The goal is to find, among 14 crystals that contain hafnium, a crystal with a mean nearest-neighbour distance of 2.01 Å. A deviation of 0.01 Å is accepted. The mean nearest-neighbour distance of each candidate is computed separately with PW91 in SIESTA 5.4.2. The following table gives the mean atomic mass of all candidates. These values were available before the search.

<table>
<tr><th>candidate</th><th>structure</th><th>mean atomic mass (u)</th></tr>
<tr><td>Hf2ZnIN3</td><td>P4/mmm</td><td>84</td></tr>
<tr><td>ZrHfMo4N6</td><td>C2/m</td><td>61</td></tr>
<tr><td>HfN</td><td>rock salt</td><td>96</td></tr>
<tr><td>HfTiCN</td><td>P3m1</td><td>63</td></tr>
<tr><td>LiScHf2O6</td><td>Pmm2</td><td>50</td></tr>
<tr><td>HfGeO4</td><td>P-6m2</td><td>53</td></tr>
<tr><td>Hf4AlN3</td><td>P6_3/mmc</td><td>98</td></tr>
<tr><td>ZrHfCN</td><td>P2_1/m</td><td>74</td></tr>
<tr><td>LiHf2AlO6</td><td>Pmm2</td><td>49</td></tr>
<tr><td>Li2HfN2</td><td>P-3m1</td><td>44</td></tr>
<tr><td>ZrHfN2</td><td>R-3m</td><td>74</td></tr>
<tr><td>HfGeSn2O8</td><td>Immm</td><td>51</td></tr>
<tr><td>Sr2HfTiO6</td><td>P4/mmm</td><td>50</td></tr>
<tr><td>HfV2WN2</td><td>P4mm</td><td>82</td></tr>
</table>

For crystals that contain hafnium, earlier results link the mean atomic mass and the mean nearest-neighbour distance. Where the mean atomic mass is higher, the mean nearest-neighbour distance is mostly larger. This guides the selection.

The calculation for Hf4AlN3 comes first. It yields 2.34 Å.

This is too high. A crystal with a lower mean atomic mass is next: ZrHfMo4N6, with 61 u. It gives 2.15 Å.

The value is above the target. The next candidate needs a lower mean atomic mass. LiHf2AlO6 has 49 u and gives 1.98 Å.

A straight line through the last two results puts the target at a mean atomic mass of about 51 u. Of the crystals left, HfGeSn2O8 comes nearest with 51 u, and it gives 2.01 Å.

This crystal meets the requirement. The search ends after four runs.